Target: a density of states near the Fermi level of 0.613 states/eV per atom, within 0.010 states/eV per atom, among 9 crystals that contain tungsten. Each candidate is calculated in turn with LDA in FLEUR MaX-R8.1. Structures were relaxed beforehand with r2SCAN+D3(BJ), not with the method used here. Listed below is the mean atomic mass of each candidate, known beforehand.

| candidate | mean atomic mass (u) |
|---|---|
| WSnS4 (Cm) | 72 |
| ReWS4 (Cm) | 83 |
| ReWTe2Se2 (P3m1) | 131 |
| ReWS4 (P-6m2) | 83 |
| NbWTe2Se2 (P3m1) | 115 |
| TaWMoS6 (P3m1) | 73 |
| TaWTe2Se2 (P3m1) | 130 |
| ReWSe2S2 (P-6m2) | 99 |
| TaWSe2S2 (P3m1) | 98 |

Earlier results for crystals that contain tungsten show that those with a higher mean atomic mass mostly have a higher density of states near the Fermi level. This was used to guide the choice. The search starts with ReWS4 (Cm), for which a density of states near the Fermi level of 0.463 states/eV per atom is obtained. Too low. Next comes NbWTe2Se2, whose mean atomic mass is higher (115 u). Result: 0.564 states/eV per atom. A linear estimate from the last two results places the target near a mean atomic mass of 131 u. The closest remaining candidate, ReWTe2Se2 at 131 u, gives 0.620 states/eV per atom. With this, a crystal matching the target of 0.613 states/eV per atom is identified. The search ends here.